The task is to find a crystal with an ionisation energy of 5.21 eV, within 0.05 eV, among 10 films with (100) faces. The ionisation energy of each candidate is computed separately with PBE in GPAW 26.7.0. The table lists the band gap of every candidate, taken from earlier calculations.

\begin{tabular}{lrrr}
\hline
candidate & crystal structure & film & band gap (eV) \\
\hline
Cd4PbSe5(100) & Imm2 & 6.6 Å & 1.26 \\
ZnCd2Se3(100) & I-4m2 & 8.5 Å & 1.41 \\
KMgSb(100) & P4/nmm & 19.4 Å & 1.03 \\
AlGa2As2P(100) & Imm2 & 8.0 Å & 1.20 \\
GeSnO4(100) & P-42\_1m & 9.3 Å & 1.51 \\
Pb2SeS(100) & Pmmn & 8.6 Å & 1.25 \\
Si2Ge(100) & I-4m2 & 3.9 Å, H-capped & 2.08 \\
Mg5CdO6(100) & C2/m & 9.2 Å & 1.02 \\
Si3Sn(100) & Pmma & 8.0 Å, H-capped & 0.68 \\
In2AsN(100) & Pmn2\_1 & 5.8 Å & 0.61 \\
\hline
\end{tabular}

Earlier results for films with (100) faces show that those with a larger band gap mostly have a higher ionisation energy. This guides the choice of the next candidate.

1. We begin with Si3Sn(100) and obtain 4.54 eV.
2. The result falls short of the target. We therefore choose Mg5CdO6(100), whose band gap is larger (1.02 eV), and obtain 4.42 eV.
3. The rule of thumb fails for Mg5CdO6(100): its result is further from the target. The band gap does not account for everything, so the search goes on. To bring the value up, the search moves to a larger band gap. With 1.26 eV, Cd4PbSe5(100) is chosen, and it gives 5.19 eV.

The search therefore ends with this crystal.